**Finding a crystal with a chosen effective hole mass among crystals that contain platinum**

This section records a search among 13 crystals that contain platinum for one with an effective hole mass of 0.846 mₑ, with a tolerance of 0.030 mₑ. Candidates are calculated one after another with r2SCAN+rVV10 using VASP.

Previous calculations give the band gap for each of the candidates. These values are set out in the table that follows.

| candidate | structure | band gap (eV) |
|---|---|---|
| PtSn3SeS7 | P3m1 | 0.92 |
| TiPt2S6 | P-31m | 0.92 |
| PtSnS4 | C2/m | 1.00 |
| HfPt2SnSe8 | P2/m | 0.48 |
| TiPtS4 | P2/m | 0.69 |
| PtGeO2 | P4mm | 0.85 |
| HfPtS4 | C2/m | 0.78 |
| PdPt3S4 | Fmmm | 0.37 |
| PtSnSe2S2 | C2/m | 0.53 |
| PtSn2Se3S3 | Cm | 1.14 |
| HfPtS4 | P3m1 | 1.05 |
| PtSnS4 | P-3m1 | 1.07 |
| PtS2 | P6_3mc | 1.07 |

Among crystals that contain platinum, a larger band gap has mostly gone with a larger effective hole mass in earlier results, and the choice of candidates is guided by this. The first candidate is PtGeO2, with an effective hole mass of 1.210 mₑ. The value is too high. A crystal with a smaller band gap is taken next, TiPtS4 (P2/m) (0.69 eV), and gives 0.572 mₑ. A linear estimate based on the last two results puts the required band gap at about 0.76 eV. The nearest candidate left is HfPtS4 (C2/m), with 0.78 eV, and the calculation gives 1.042 mₑ. The search was closed after three runs without a match. On the results so far and the rule guiding the search, the crystal sought should have a band gap between 0.69 eV and 0.78 eV, yet none of the untried candidates falls within that interval. The closest value found was that of HfPtS4 (C2/m), at 1.042 mₑ.